Searching crystals that contain boron for a target Young's modulus

Among 12 crystals that contain boron, I looked for one with a Young's modulus of 70.9 GPa, within 10.0 GPa. I calculated the Young's modulus with PET-MAD-S 1.6 in UPET, one candidate at a time.

For reference, this table shows the formation energy of each candidate from earlier calculations.

| candidate | structure | formation energy (eV/atom) |
|---|---|---|
| B5Sb3As8 | Pm | 0.22 |
| Mg2B | rutile | 0.38 |
| Na2AlBC2 | P-6m2 | 0.25 |
| In2BN3 | Cmc2_1 | -0.30 |
| In3BAs2P2 | Cm | -0.13 |
| KLi2BN2 | I4/mmm | -0.90 |
| GaBAsP | Pmm2 | -0.18 |
| Ta6AlSiB4 | C2/m | -0.55 |
| Al3B3Sb5P | P3m1 | 0.10 |
| Ti4BN3 | Pm-3m | -1.67 |
| Ca4Si6BC | R3 | -0.26 |
| B3P2N | P3m1 | -0.32 |

Among crystals that contain boron, the earlier calculations mostly pair a higher formation energy with a lower Young's modulus. I applied this rule only to crystals that contain boron when choosing the next candidate. I started with Ti4BN3, whose Young's modulus came out as 426.4 GPa. The value lies above the target, so I went on to In3BAs2P2, whose formation energy is higher (-0.13 eV/atom). It gave 73.6 GPa. Since this result is within the tolerance, I stopped here. This is the crystal the search was for.